### A crystal with a chosen maximum zone-centre phonon frequency without LO shift among crystals of space group I4/mmm

Among 9 crystals of space group I4/mmm, we search for a maximum zone-centre phonon frequency without LO shift of 504.31 cm⁻¹, with a tolerance of 10.00 cm⁻¹. The maximum zone-centre phonon frequency without LO shift is calculated for one candidate after another, with PET-OMat-S in UPET 0.3.1. Below is the known mean atomic mass for each candidate.

```
candidate,mean atomic mass (u)
Y2Ga3N5,45.70
CoPd2Si6,48.92
Rb5Cd2As3,87.69
YSc2InN4,43.71
YIn4N5,61.82
Ni2Mo,71.11
YScSi,53.98
Zr3Hf2N5,70.07
Mn2CoNi12Pd,61.22
```

Earlier results for crystals of space group I4/mmm show a trend. Those with a higher mean atomic mass mostly have a lower maximum zone-centre phonon frequency without LO shift. I used this to choose the next candidate. First we calculate YSc2InN4. It gives 522.78 cm⁻¹. The result is above the target. The next candidate should have a higher mean atomic mass. We choose Y2Ga3N5, at 45.70 u. It gives 744.74 cm⁻¹. Y2Ga3N5 did not behave as expected. Its result is further from the target. This shows that mean atomic mass is not the only factor. We keep searching. Since the result is too high, we look for a higher mean atomic mass. YIn4N5 has 61.82 u. Its result is 534.69 cm⁻¹. This is too high. So we pick a crystal with a higher mean atomic mass: Zr3Hf2N5, with 70.07 u. It gives 503.42 cm⁻¹. This is within the tolerance of the target. So this is the crystal we were looking for.